# Searching crystals that contain silicon for a target band gap

Which of 9 crystals that contain silicon has a band gap of 0.4 eV, within 0.1 eV? We answer this by calculating one candidate at a time with SCAN in VASP 6.6.1. Before these calculations, all structures were relaxed with r2SCAN. Each candidate is listed below with its mean atomic mass, which is known in advance.

| candidate | mean atomic mass (u) |
|---|---|
| SiC (R3m) | 20.05 |
| Co3NiSi2 (Pm) | 48.61 |
| Si2GeSnO8 (P3m1) | 31.29 |
| SiSbAsO7 (P6_3) | 33.68 |
| Pd2Pt2Si3Ge (Pm) | 94.99 |
| SiGeO4 (P2_1/c) | 27.45 |
| FeSi (P2_13) | 41.97 |
| Zr2Ti2Pt3Si5 (C2) | 83.65 |
| Pt6Si2Ge (Cmmm) | 144.36 |

To guide the choice, we rely on a trend seen in earlier results for crystals that contain silicon: where the mean atomic mass is higher, the band gap is mostly smaller. The first candidate is Zr2Ti2Pt3Si5. Its band gap comes out as 0.0 eV. Since we are below the target, we move to a lower mean atomic mass. Co3NiSi2, at 48.61 u, gives 0.0 eV. The value falls short of the target. A candidate with a lower mean atomic mass is FeSi (41.97 u), and its result is 0.4 eV. Hence this crystal is the one we set out to find, and the search ends.